We want to find, among 10 crystals of space group P4_2/mnm, a crystal whose density is 4.253 g/cm³, allowing 0.200 g/cm³. The density is calculated for one candidate after another with vdW-DF-cx in SIESTA. For every candidate we already have the mean atomic mass, and the table gives it.

```
candidate  mean atomic mass (u)
ZnO                          41
Ga3Fe                        66
TiO2                         27
Ga3Os                       100
Ga3Ru                        78
N                            14
GeO2                         35
CrO2                         28
HfO2                         70
SiO2                         20
```

We are guided by earlier results for crystals of space group P4_2/mnm, in which those with a higher mean atomic mass mostly show a higher density.

The search begins with N, whose density turns out to be 1.097 g/cm³. We are below the target, so we move to a higher mean atomic mass and take ZnO (41 u). The result is 5.352 g/cm³. The straight line through the two most recent results meets the target at a mean atomic mass near 34 u. So GeO2 is next, at 35 u, and it gives 5.926 g/cm³. With GeO2, the value went the wrong way despite the rule of thumb. Evidently the mean atomic mass is not the only factor, and the search goes on. We are above the target, so we move to a lower mean atomic mass and take SiO2 (20 u). The result is 4.168 g/cm³. That matches the target of 4.253 g/cm³, so this crystal is the one sought.